Screening crystals that contain chromium for a target maximum atomic spin moment

Target: a maximum atomic spin moment of 3.713 μB, within 0.080 μB. Candidates: 9 crystals that contain chromium. Method: PBEsol in VASP, one candidate at a time.

Earlier calculations give the volume per atom of every candidate. The values are listed below.

```
candidate           volume per atom (Å³)
CrSe (zinc blende)                 23.38
CrGeTe2 (Pnnm)                     24.25
CrMoBiSb3 (Pm)                     23.09
CrAgO2 (R3m)                       11.40
ZnCrSe2 (P3m1)                     22.81
Zn2CrGe2 (Imm2)                    16.12
ZrHfCr2N4 (Pmm2)                    9.96
Cr4CN3 (Cmmm)                       8.30
VCrSiC (R3m)                       10.79
```

For crystals that contain chromium, earlier results link the two properties. Those with a larger volume per atom mostly have a larger maximum atomic spin moment. The next candidate is chosen on this basis.

1. The search begins with Zn2CrGe2, which gives 1.989 μB.
2. This falls short. The next candidate, CrGeTe2, has a larger volume per atom of 24.25 Å³. Its result is 3.649 μB.

The search is complete. This is the crystal it was looking for.